### Effect of pressure on the density of AlRh (CsCl type)

The search determines the pressure at which the density of AlRh (CsCl type) reaches 8.40 g/cm³ to within 0.01 g/cm³, using PBEsol calculations in Quantum ESPRESSO 7.5. Values exist only at 0, 2.5, 5 and 7.5 GPa, with no intermediate settings.

The search starts at 0 GPa, with 8.21 g/cm³. The result is too low, and because pressure raises the density, the correction points toward 5 GPa. The run there gives 8.40 g/cm³. The result matches the target of 8.40 g/cm³ within the tolerance, so the search ends after two runs.